**Thickness of a film with (0001) faces required for a target band gap in Ga2O3 (R-3c)**

The question here is at which thickness of a film with (0001) faces the band gap of Ga2O3 (R-3c) reaches 2.788 eV, within 0.010 eV. Calculations with PBE in GPAW 26.7.0 are used to answer it. All calculations used structures that had been relaxed beforehand with PBEsol. The available settings are limited to 6.7, 9, 11.2 and 13.4 Å, and no runs are possible between or beyond them.

At 11.2 Å, the first calculation gives 2.812 eV.

That is above the target, but one point does not tell which way to go. A run at 6.7 Å gives 3.165 eV.

The last step went the wrong way, so the next run is at 13.4 Å, on the other side. It gives 2.784 eV.

This is within the tolerance, so the search ends here after three runs.